## Finding the share of Se replaced by S that gives Zn2TeSe (P-4m2) the volume per atom we want

You wanted to know at which share of Se replaced by S Zn2TeSe (P-4m2) has a volume per atom of 24.253 Å³, to within 0.090 Å³. I ran PET-OMAD-S in UPET at several settings to find out. For the setting itself, the options are limited to 0, 25, 50, 75 and 100 %.

The first run, at 25 %, gave 24.689 Å³. Since the value was too high and a single run gives no direction, I tried 75 % next and got 23.806 Å³.

A straight line through the last two runs reaches the target at about 50 %. The nearest setting available is 50 %, which gave 24.241 Å³. This lands close enough to the target of 24.253 Å³, and the search ended after three runs.

In case it helps, the table below has each of these runs, in the order they were made.

| share replaced (%) | volume per atom (Å³) |
|---|---|
| 25 | 24.689 |
| 75 | 23.806 |
| 50 | 24.241 |